# Protocol: finding a chosen transverse speed of sound within a set of crystals of space group R-3m

This experiment searches 10 crystals of space group R-3m for a transverse speed of sound of 1.461 km/s, allowing 0.050 km/s either way. Each candidate is calculated separately with SevenNet-0, using SevenNet 0.13.0. For each candidate, the table lists the mean nearest-neighbour distance obtained in earlier calculations.

| candidate | mean nearest-neighbour distance (Å) |
|---|---|
| CrMoC2 | 2.114 |
| NaBiO2 | 2.466 |
| TiSn3Se8 | 2.653 |
| Ni3SnPbS2 | 2.359 |
| Nb7Cu6 | 2.583 |
| KAsO2 | 2.330 |
| KBiO2 | 2.544 |
| KYF4 | 2.323 |
| CuAsTe2 | 2.823 |
| KSbO2 | 2.482 |

Among crystals of space group R-3m, a larger mean nearest-neighbour distance has mostly gone together with a lower transverse speed of sound in earlier results. The search uses this as a guide.

1. The first candidate is NaBiO2, with a transverse speed of sound of 2.069 km/s.
2. Because the last result exceeds the target, TiSn3Se8 is taken next for its larger mean nearest-neighbour distance of 2.653 Å. Its result is 1.450 km/s.

This value satisfies the tolerance, and the search among the crystals stops with this one.